Among 13 crystals of space group P4/nmm, I searched for one whose bulk modulus equals 181.2 GPa to within 6.0 GPa, using SevenNet-0 calculations in SevenNet, one candidate at a time.

The table below gives the volume per atom of every candidate, taken from earlier calculations.

| candidate | volume per atom (Å³) |
|---|---|
| LaPbO | 25.28 |
| YScN2 | 13.27 |
| BaZnNF | 16.79 |
| WO3 | 14.45 |
| MoO3 | 14.83 |
| ThSbSe | 26.95 |
| LaCrPO | 17.17 |
| LiLaSb2 | 26.67 |
| ThSbTe | 30.17 |
| PrAl2Ag2 | 20.96 |
| LaMnAs | 20.93 |
| ThSbS | 25.67 |
| ZrHfN2 | 12.00 |

Earlier results for crystals of space group P4/nmm show that those with a larger volume per atom mostly have a lower bulk modulus. I used this to guide the choice of the next candidate.

Starting with LaPbO, I obtain 51.0 GPa.

To raise the result, I turned to YScN2, which has a smaller volume per atom of 13.27 Å³. Its result is 180.8 GPa.

The search therefore ends here, with this crystal as the one sought.